This search varies the pressure for ZrTaCu2 (P4mm). The target mean nearest-neighbour distance is 2.731 Å, within 0.002 Å. Each run is a calculation with revPBE in VASP. Runs are possible only at 0, 2, 4 and 6 GPa.

Start at 0 GPa. The run gives 2.742 Å.
Result so far: too high. From physics, pressure usually brings the atoms closer together. The search therefore continues with 4 GPa, which gives 2.720 Å.
Drawing a straight line through the last two results points to about 2.0 GPa. The next run is at 2 GPa, the nearest possible. It gives 2.731 Å.
The run at 2 GPa gives 2.731 Å. This meets the target of 2.731 Å. Total: three runs.